The search covers 9 crystals of four elements, with the aim of finding a band gap of 0.955 eV (tolerance 0.070 eV). Candidates were calculated one after another with r2SCAN+rVV10 in VASP. The calculations used crystal structures that had been relaxed with PBEsol.

The following table lists the known mean atomic mass of each candidate.

| candidate | structure | mean atomic mass (u) |
|---|---|---|
| MnFeCoNi | Pmm2 | 57.10 |
| AlGaIn2S6 | R3 | 51.87 |
| AlInCu2Te4 | I-4 | 97.41 |
| Y2Zn2AuPt | P4mm | 116.77 |
| Ca2Zn2SO3 | Pmm2 | 36.37 |
| Na3As2PBr2 | Fmm2 | 51.20 |
| Ta4Nb2C3N3 | P-62m | 82.31 |
| LaYSc2O6 | P-3m1 | 41.37 |
| MgCd2HgTe4 | Cm | 120.01 |

Within crystals of four elements, earlier results link a higher mean atomic mass to a smaller band gap in most cases. The candidates were chosen on this basis.

Starting with Ca2Zn2SO3, the band gap comes out as 1.823 eV.

Since the value exceeds the target, AlGaIn2S6 was taken next because of its higher mean atomic mass of 51.87 u. The result is 1.599 eV.

From a straight line through the previous two results, the target corresponds to a mean atomic mass of about 96.43 u. AlInCu2Te4, at 97.41 u, is nearest among those left. Its result is 0.997 eV.

With this result within the tolerance, the search is complete. It required three runs.